For Mg3Al2N4 (C2/c), we vary the biaxial strain in the (100) plane and calculate the minimum direct gap with LDA in SIESTA until it meets 2.59 eV, within 0.01 eV. Before these calculations, we relax all crystal structures with PBE. The search is limited to the settings 0, +1, +2 and +3 %.

Starting at 0 %, the calculation gives 2.78 eV. Because the first run already sits at an extreme setting and its value is too high, the search can only move in one direction. The next run takes +1 % and yields 2.69 eV.

A straight line through the last two runs reaches the target at about +2.1 %. The nearest available setting is +2 %, which gives 2.59 eV. This value falls within the tolerance, and the search concludes.